### Dependence of the effective hole mass of CaCN2 (R-3m) on pressure

Calculations with PBE in CP2K are used to find the pressure at which the effective hole mass of CaCN2 (R-3m) is 0.817 mₑ, within 0.004 mₑ. Runs can be performed at 0, 2, 4, 6 and 8 GPa and at no other settings.

The search begins at 0 GPa, where the value is 0.867 mₑ. The search began at an extreme of the available settings. The value obtained there was too high, which leaves only settings on one side. Of these, 2 GPa is taken next and gives 0.841 mₑ. Linear estimation from the last two results places the target near 3.8 GPa. The closest setting available is 4 GPa, where the value is 0.818 mₑ. With this result inside the tolerance, the search ends.